**Finding the biaxial strain in the (0001) plane at which MgZnO2 (P3m1) reaches a given volume per atom**

At which biaxial strain in the (0001) plane does MgZnO2 (P3m1) have a volume per atom of 12.14 Å³, within 0.01 Å³? The calculations below, done with PET-OMat-S+D3(BJ) in UPET 0.3.1, answer this. Runs are possible only at 0, +0.5, +1 and +1.5 %.

Starting at 0 % gives 12.01 Å³.

The value so far is too low. Since stretching a crystal usually gives it more volume, the next run was +1 %, which gave 12.10 Å³.

From a straight line through the last two points, the target falls at about +1.44 %. At +1.5 %, the nearest setting, the result is 12.14 Å³.

The result is within the tolerance. The search is finished after three runs.